Finding a crystal with the required density of states near the Fermi level among crystals that contain platinum

Problem: which of the 11 crystals that contain platinum has a density of states near the Fermi level of 0.246 states/eV per atom, to within 0.020 states/eV per atom? The density of states near the Fermi level is calculated with HSE06 in VASP, one candidate at a time. The geometries used here come from relaxations with r2SCAN. For every candidate the mean atomic mass is known in advance:

| candidate | structure | mean atomic mass (u) |
|---|---|---|
| PtSe2 | Pnnm | 117.7 |
| AlPt | CsCl type | 111.0 |
| PtWMo2 | Amm2 | 142.7 |
| TaPt | Pmma | 188.0 |
| TiPt | R-3m | 121.5 |
| TiPtSiGe | Pmn2_1 | 85.9 |
| BaPt2B2 | I4/mmm | 109.8 |
| PtS | wurtzite | 113.6 |
| Al3Pt5 | Cmmm | 132.0 |
| AuPt3 | Cmmm | 195.6 |
| Ni2PtSi4 | R-3m | 60.7 |

Earlier results for crystals that contain platinum show that those with a higher mean atomic mass mostly have a higher density of states near the Fermi level. This guides the choice. The first candidate is PtS. Its density of states near the Fermi level comes out at 0.622 states/eV per atom. Too high. We therefore take Ni2PtSi4, whose mean atomic mass is lower (60.7 u), and obtain 0.213 states/eV per atom. Below target, so the next candidate has a higher mean atomic mass. This is BaPt2B2, at 109.8 u, giving 0.196 states/eV per atom. For BaPt2B2 the value moved the wrong way, so the mean atomic mass is clearly not the only factor. The search carries on. Since the value falls short of the target, we choose a higher mean atomic mass: AlPt (111.0 u), which gives 0.256 states/eV per atom. That matches the target within the tolerance, and the search is complete after four runs.